This search finds the biaxial strain in the (0001) plane that gives MgZnO2 (R-3m) a minimum direct gap of 2.02 eV, within 0.01 eV. Each run is a PBE calculation in VASP. Only the settings -2, -1, 0, +1 and +2 % can be computed.

Starting at 0 %, the value is 2.06 eV. Above the target, and with one run the way to go is unclear. The run at +1 % gives 2.02 eV. This meets the target: at +1 %, the value is 2.02 eV, after two runs.